The aim is to identify which of 12 crystals that contain oxygen has an elastic constant C44 of 38.0 GPa within 3.0 GPa. Candidates are calculated one after another with PBE in VASP 6.6.1. For each candidate, the formation energy obtained in earlier calculations is shown below.

```
candidate          structure  formation energy (eV/atom)
PbO2                  rutile                     −0.8328
TiBiO3      cubic perovskite                     −1.9798
Zn3Ga2O6                 R3m                     −1.5863
SrTiAl2O6             P4/mmm                     −2.6122
BaSrNb2O6              Fm-3m                     −2.8548
Rb2Sn2O5              P4/mmm                     −1.4453
Ba2ZrO4               I4/mmm                     −3.0870
LiTa2AgO6                 R3                     −2.3440
LaYGa2O6               P-3m1                     −2.6541
ScGaIn2O6              P-6m2                     −2.1014
Ba2Sn3PbO9            P4/mmm                     −1.9147
AlInO3              P6_3/mmc                     −2.2695
```

Among crystals that contain oxygen, earlier results show that the elastic constant C44 is mostly lower where the formation energy is higher. The candidates are chosen with this in mind. The first candidate is Ba2Sn3PbO9, for which an elastic constant C44 of 83.1 GPa is obtained. This result is above the target, so a crystal with a higher formation energy is taken next: PbO2, whose formation energy is −0.8328 eV/atom. It gives 39.5 GPa. The search ends here, since this crystal reaches the target of 38.0 GPa within the tolerance after two runs.